Crystals that contain germanium: picking one by its maximum atomic spin moment

Which of these 11 crystals that contain germanium has a maximum atomic spin moment of 1.719 μB, within 0.100 μB? We find out by running PBE in VASP on one candidate at a time. We take the crystal structures as relaxed beforehand with PBEsol, and compute everything here on top of them.

Here is the density of states near the Fermi level for each candidate, taken from earlier calculations.

<table>
<tr><th>candidate</th><th>DOS within 0.2 eV of the Fermi level (states/eV per atom)</th></tr>
<tr><td>Co5PdSiGe2 (Amm2)</td><td>0.812</td></tr>
<tr><td>CrHg2Ge2 (Imm2)</td><td>0.349</td></tr>
<tr><td>Pd3Ru3Si2Ge (P-6)</td><td>0.890</td></tr>
<tr><td>Co3Pd3Si2Ge (P-6)</td><td>0.901</td></tr>
<tr><td>TiTa2VGe4 (P2/m)</td><td>0.691</td></tr>
<tr><td>Fe3Ge (Cu3Au type)</td><td>0.707</td></tr>
<tr><td>V6AlGe (Pm-3)</td><td>1.591</td></tr>
<tr><td>V6GaGe (Pm-3)</td><td>1.550</td></tr>
<tr><td>CoPd2RuGe2 (P-6m2)</td><td>0.815</td></tr>
<tr><td>YCrGe2 (Cmcm)</td><td>0.626</td></tr>
<tr><td>Fe2Co4GePb (P4/mmm)</td><td>0.705</td></tr>
</table>

We lean on a trend from earlier results. In crystals that contain germanium, the ones with a higher density of states near the Fermi level mostly show a smaller maximum atomic spin moment, and that tells us where to look. We start with CrHg2Ge2, and its maximum atomic spin moment comes out at 3.651 μB. The result is above the target, so we go for a higher density of states near the Fermi level. With Co3Pd3Si2Ge, at 0.901 states/eV per atom, we get 0.608 μB. We take a linear estimate through the last two results: a density of states near the Fermi level of about 0.699 states/eV per atom. The best match left is Fe2Co4GePb, at 0.705 states/eV per atom, which gives 2.803 μB. A straight line through the last two results puts the target at a density of states near the Fermi level of about 0.802 states/eV per atom. Of the crystals left, Co5PdSiGe2 comes nearest, at 0.812 states/eV per atom, and gives 1.028 μB. The result is below the target, so we go for a lower density of states near the Fermi level. With Fe3Ge, at 0.707 states/eV per atom, we get 2.140 μB. We stop the search at this point. Every result so far, read together with the search rule, points to a density of states near the Fermi level from 0.707 states/eV per atom to 0.812 states/eV per atom. None of the remaining candidates sits in that interval. Of everything we computed, Fe3Ge comes closest with 2.140 μB.